**A target mean nearest-neighbour distance among crystals that contain lead**

Goal: a mean nearest-neighbour distance of 1.825 Å (tolerance 0.020 Å) among 11 crystals that contain lead. Method: MACE-MPA-0+D3(BJ) in MACE 0.3.16, one candidate per run. The candidates and their known mean atomic mass are as follows.

```
candidate	mean atomic mass (u)
GePbCl6 (P312)	61.57
BaTiSnPbO6 (I-4)	60.71
Si2GePb3Cl18 (R32)	57.85
Ca2SnPbO6 (Fm-3m)	50.21
Si2SnPbO8 (Imm2)	42.51
NaPbI3 (cubic perovskite)	122.18
PbZrO3 (Pnma)	69.28
SrTi2PbO6 (P4mm)	48.65
ScNbPb2O6 (Pmm2)	64.83
CaTi3Pb2O9 (P4mm)	49.47
BaHf2PbO6 (P4/mmm)	79.75
```

For crystals that contain lead, earlier results show that a higher mean atomic mass mostly goes with a larger mean nearest-neighbour distance, and I choose the next candidate on that basis. Starting candidate: BaTiSnPbO6, result 2.140 Å. The result is above the target. Next came Si2SnPbO8, with a lower mean atomic mass of 42.51 u, which gave 1.820 Å. That matches the target of 1.825 Å within the tolerance, so this is the crystal I was after.